Let's search 10 crystals of space group Imma for one whose band gap comes to 3.002 eV, within 0.100 eV, calculating one candidate at a time with PBEsol in the unnamed plane-wave code. Here is the mean nearest-neighbour distance for every candidate, taken from earlier calculations:

```
candidate   mean nearest-neighbour distance (Å)
Nb2ZnCdO7                                 2.015
NbCoCu                                    2.498
Ca3GeS                                    2.743
CsWSbO6                                   2.050
VSe2                                      2.329
LaIn2                                     3.063
LuCoRh                                    2.622
SrRuS3                                    2.460
Y2Cu2SeSO2                                2.307
MgH2                                      1.852
```

So for crystals of space group Imma, earlier results say the mean nearest-neighbour distance and the band gap mostly move in opposite directions. A larger mean nearest-neighbour distance tends to mean a smaller band gap, and we pick on that basis.

Starting with LaIn2, we get a band gap of 0.000 eV. The result lies below the target. The next candidate therefore has a smaller mean nearest-neighbour distance, namely CsWSbO6 at 2.050 Å, and gives 2.794 eV. A linear estimate from the last two results suggests a mean nearest-neighbour distance of roughly 1.975 Å. The nearest remaining candidate is Nb2ZnCdO7, with 2.015 Å, and it gives 1.705 eV. So Nb2ZnCdO7 is a step the wrong way, which tells us there's more to this than the mean nearest-neighbour distance. To raise the result, MgH2, with a smaller mean nearest-neighbour distance of 1.852 Å, is calculated next: 2.952 eV. Here we have it: this crystal is the one we wanted.